To find the pressure at which TiNiSi (Pnma) has a volume per atom of 12.361 Å³ within 0.030 Å³, runs at several settings are calculated with PET-MAD-S 1.6 in UPET 0.3.1. Calculations are available only at 0, 3, 6 and 9 GPa.

The calculation at 3 GPa, the first in the series, gives 12.775 Å³. So far the value is too high. It is known that pressure lowers the volume per atom, and this points to 6 GPa as the next setting. The calculation there gives 12.562 Å³. On a straight line through the last two runs, the target falls at roughly 8.8 GPa. The next run is therefore at 9 GPa, which gives 12.368 Å³. This meets the target of 12.361 Å³ within the tolerance, which ends the search.